Determination of the pressure at which AlCu2Au (Heusler) attains a target density

It was to be determined at which pressure the density of AlCu2Au (Heusler) comes to 10.805 g/cm³ within 0.020 g/cm³. Calculations were performed with the unnamed code at the r2SCAN level. The accessible settings are restricted to 0, 2.5, 5 and 7.5 GPa, and no runs are possible at any other value.

Initially, 0 GPa was used, and 10.630 g/cm³ was obtained. So far the result is too low. It is known that pressure raises the density. Accordingly, 2.5 GPa is chosen as the next setting, and 10.799 g/cm³ is obtained. The tolerance is met, and the search is concluded with two runs in total.